# Selection of a crystal with a target formation energy from crystals that contain aluminium

From a set of 16 crystals that contain aluminium, a crystal with a formation energy of -2.550 eV/atom, allowing a deviation of 0.100 eV/atom, is to be found. Each candidate is calculated individually in MACE at the MACE-MPA-0 level. For each candidate, the mean nearest-neighbour distance obtained in earlier calculations is shown below.

| candidate | mean nearest-neighbour distance (Å) |
|---|---|
| TiAlO3 (R3c) | 1.9026 |
| Ti4AlN5 (R-3m) | 2.0826 |
| ScAl2 (cubic Laves) | 2.8413 |
| AlBAsN (P3m1) | 1.8051 |
| Sc8AlInN10 (P-1) | 2.2019 |
| ScTa2AlO8 (I-4) | 1.8950 |
| AlGaCd3SnO8 (Cm) | 2.0215 |
| AlCo2W (P4/mmm) | 2.4972 |
| AlIn5As2P4 (P3m1) | 2.5499 |
| ZrAlFe4 (Pmma) | 2.5099 |
| La2AlRuO6 (R-3) | 2.0346 |
| La2AlPt4Si2Ge (P4mm) | 2.6605 |
| Al2GaInSe6 (Cm) | 2.4602 |
| AlGaIn6S8 (Amm2) | 2.5121 |
| Al5Ni (P4/mmm) | 2.6601 |
| Al4CdCuO8 (F-43m) | 1.9569 |

The choice of candidates is guided by earlier results for crystals that contain aluminium, in which a larger mean nearest-neighbour distance mostly goes with a higher formation energy.

1. The first candidate is ScTa2AlO8, for which a formation energy of -3.148 eV/atom is obtained.
2. This result is below the target, so a crystal with a larger mean nearest-neighbour distance is taken next: Ti4AlN5, whose mean nearest-neighbour distance is 2.0826 Å. It gives -1.633 eV/atom.
3. From the last two results, a linear estimate points to a mean nearest-neighbour distance of roughly 1.9690 Å. Among those left, Al4CdCuO8 is closest with 1.9569 Å. It returns -2.490 eV/atom.

The search ends here, since this crystal reaches the target of -2.550 eV/atom within the tolerance after three runs.